At what biaxial strain in the (001) plane does the density of TiWN (Cm) come to 11.63 g/cm³ (within 0.01 g/cm³)? To find out, we ran PET-OMAD-S calculations in UPET. Only a fixed set of settings is available for runs, namely -2.25, -1.5, -0.75 and 0 %.

The first run, at 0 %, gives 11.47 g/cm³. We know that stretching a crystal usually lowers its density. With the current value too low, that points toward -0.75 %, which comes out at 11.55 g/cm³. From a straight line through the last two points, the target should be at roughly -1.50 %. At -1.5 %, the nearest setting, we get 11.63 g/cm³. That lands within the tolerance, so we are done after three runs.